Which of 10 crystals of space group R3m that contain nitrogen has a Young's modulus of 49.04 GPa, within 8.00 GPa? We calculate the Young's modulus with PET-OMat-S in UPET 0.3.1, one candidate at a time.

For each candidate, the formation energy is already known from previous calculations. The table collects these values.

```
candidate    formation energy (eV/atom)
YSc2Ga2N5                         −1.09
ZrTa2Nb2N5                        −1.10
Al4As2PN                          −0.47
GaInSbN                            0.11
Sc4Al2InN7                        −1.37
HfTa2Nb2N5                        −1.10
TiTa2Nb2N5                        −1.09
Al2Ga2InN5                        −0.71
Cu4Se3C4SN4                        0.18
Zr2Hf2N3                          −1.57
```

The choice of the next candidate follows a trend seen in earlier results for crystals of space group R3m that contain nitrogen: a higher formation energy mostly comes with a lower Young's modulus.

1. The first candidate is Al4As2PN, and its Young's modulus comes out as 83.61 GPa.
2. Too high a value calls for a higher formation energy. With 0.11 eV/atom, GaInSbN fits, and its calculation yields 56.70 GPa.

This crystal matches the target 49.04 GPa and ends the search after two runs.